# A crystal with the wanted ionisation energy among films with (100) faces

Which of 17 films with (100) faces has an ionisation energy of 4.6 eV, to within 0.2 eV? I answer it with HSE06@PBE in GPAW, one candidate after another. For the structures, I rely on relaxations done with r2SCAN before the present calculations.

From earlier calculations, the candidates have the following values of band gap.

```
candidate,crystal structure,film,band gap (eV)
ZrSe2(100),Pca2_1,6.7 Å,1.8
RbKS3(100),Cmc2_1,11.0 Å,2.5
SrAgSF(100),P4/nmm,8.1 Å,1.9
GaAlAs2(100),Pmn2_1,6.0 Å,0.9
Ga5As2P3(100),C2,8.7 Å,1.5
Cd2TeSe(100),Pmn2_1,8.9 Å,2.1
InAlN2(100),Pna2_1,8.6 Å,2.1
SrCl2(100),Pnnm,16.5 Å,6.3
ZnSiN2(100),Pna2_1,5.2 Å,3.6
ZrGeO4(100),Cmmm,13.1 Å,2.8
AlGa2N3(100),Imm2,6.3 Å,3.1
ZrSO(100),P4/nmm,3.6 Å,3.3
TaAlO4(100),C2/m,11.6 Å,5.9
Ca2ZnN2(100),I4/mmm,3.6 Å,1.3
GaInAg2Se4(100),I-4,9.0 Å,1.5
Cd3Se2S(100),Imm2,6.5 Å,2.4
Si3Sn(100),C2/m,"9.9 Å, H-capped",1.6
```

The choice follows a trend from earlier results for films with (100) faces: a larger band gap mostly comes with a higher ionisation energy.

For ZnSiN2(100), the first candidate, the ionisation energy comes out at 6.4 eV. Since the result lies above the target, I pick SrAgSF(100), whose band gap is smaller at 1.9 eV. It gives 4.6 eV. It falls within the tolerance, so this crystal is the one, found after two runs.